## Search among films that contain arsenic for a target ionisation energy

The aim was to find which of 14 films that contain arsenic had an ionisation energy of 4.94 eV, within 0.03 eV. The ionisation energy was calculated for one candidate at a time with WC in GPAW. All crystal structures came from an earlier relaxation with PBE. The band gap of each candidate was known from earlier calculations and is listed below.

```
candidate          crystal structure    film  band gap (eV)
Al2InSb2As(11-20)               P3m1   6.6 Å          0.249
Ga2SbAs(11-20)                   R3m   6.4 Å          0.178
Ga4InAs5(100)                   Imm2   8.3 Å          1.046
GaAs(110)                zinc blende  16.3 Å          0.710
InAs(110)                zinc blende   6.6 Å          0.489
Ga5AsP4(010)                      Cm   3.9 Å          1.827
Ga2AsP(11-20)                    R3m   6.0 Å          0.365
Al3AsP2(010)                    Imm2  11.8 Å          1.008
InBBiAs(11-20)                   R3m   8.3 Å          0.456
Ga3SbAsP(11-20)                 P3m1   8.2 Å          0.931
GaInSbAs(11-20)                  R3m   8.8 Å          0.753
GaInAsN(11-20)                   R3m   3.8 Å          1.780
Al6As5P(10-10)                  P31m  18.1 Å          1.464
Ga2AsN(11-20)                   P3m1   7.3 Å          0.568
```

For films that contain arsenic, earlier results indicated that the ionisation energy is mostly higher where the band gap is larger. This was used to pick candidates. The search started from Ga2AsN(11-20), which gave 4.98 eV. The result was above the target, and the next candidate was chosen with a smaller band gap. This was InBBiAs(11-20) (0.456 eV), which gave 4.41 eV. From the last two results, a straight line pointed to a band gap of about 0.560 eV. The remaining crystal closest to this was InAs(110), with 0.489 eV. Its result was 4.94 eV. With this, the crystal matching 4.94 eV had been found, after three runs.